## Target density of states near the Fermi level for La4B2N5 (C2/m): search over share of N replaced by O

The aim is to find the share of N replaced by O at which the density of states near the Fermi level of La4B2N5 (C2/m) reaches 0.318 states/eV per atom, within 0.008 states/eV per atom. This is determined by calculations with PBEsol in Quantum ESPRESSO. Calculations are available only at the following settings: 0, 40, 60, 80 and 100 %.

Starting at 100 %, the calculation returns 0.374 states/eV per atom.

The first run used the extreme setting at one end of the available range, and its value was already too high. Only settings on one side of it could therefore bring the value down, and the next run used 60 %, which gave 0.320 states/eV per atom. This meets the target within the tolerance. In total, two runs were needed.